For BeO (wurtzite), the biaxial strain in the (0001) plane is sought at which the minimum direct gap amounts to 7.3 eV, with a tolerance of 0.1 eV. Calculations with LDA in GPAW serve to find it. The crystal structures had been relaxed beforehand with PBE. The settings open to calculation are restricted to 0, +1.2, +2.4 and +3.6 %.

The search is begun at +3.6 %, where 6.6 eV is obtained. A value that is too low was obtained in the first run, which used the end point of the range of settings. The remaining settings all lie on one side of it, and +2.4 % is taken next. It gives 6.8 eV. From a straight line through the two most recent results, the target is expected at about -0.6 %. At 0 %, the closest setting available, 7.3 eV is obtained. The tolerance is thereby met, and no further runs are needed.